The question is which share of Si replaced by Ge gives SiO2 (P6_3/mmc) a lattice parameter c of 8.820 Å, within a tolerance of 0.030 Å. Each step is a calculation with PBEsol, carried out in VASP 6.6.1. Runs are available at 0, 25, 50, 75 and 100 % and at no other settings.

At 25 %, the opening run comes out at 8.743 Å.

This result is below the target, and one run alone cannot show which way the setting should move, so the next run is made at 50 %, giving 8.868 Å. In the end no setting hits the mark. The neighbouring settings 25 % and 50 % give results that bracket the target of 8.820 Å, yet neither falls within the tolerance. The closer of the two is 50 %, at 8.868 Å, and a straight line between the two results would reach the target at roughly 40 %.